Which biaxial strain in the (001) plane gives CsCl (rock salt) the wanted strain normal to the plane

To find the biaxial strain in the (001) plane that gives CsCl (rock salt) a strain normal to the plane of 0.72 % within 0.06 %, I ran PET-OMAD-S calculations in UPET 0.3.1. Runs are possible only at -2, -1, +1 and +2 %.

The first run, at +2 %, gives -0.47 %. The value so far is too low. Since a crystal that is stretched in a plane usually gets thinner across it, the next run was -1 %, which gave 0.37 %. From a straight line through the last two points, the target falls at about -2.2 %. At -2 %, the nearest setting, the result is 0.74 %. This meets the target of 0.72 % within the tolerance, and the search stops after three runs.

For reference, the full list of runs, oldest first:

\begin{tabular}{lr}
\hline
strain (\%) & normal strain (\%) \\
\hline
2 & -0.47 \\
-1 & 0.37 \\
-2 & 0.74 \\
\hline
\end{tabular}